At what share of S replaced by Se does the volume per atom of Na2S3 (Cmc2_1) reach 21.00 Å³, to within 0.20 Å³? We answer this with calculations using r2SCAN+rVV10 in VASP. Only the settings 0, 16.7, 66.7, 83.3 and 100 % are open to calculation, so the search proceeds over this list alone.

The first run, at 0 %, gives 20.60 Å³. The value from the first run, made at an extreme setting, is too low. Because no setting lies further out on that side, the search must turn toward the others, and the next run, with 16.7 %, gives 21.04 Å³. Since this is close enough to the target of 21.00 Å³, no further runs are needed. An interpolation between the runs places the exact value of 21.00 Å³ at about 15.2 %.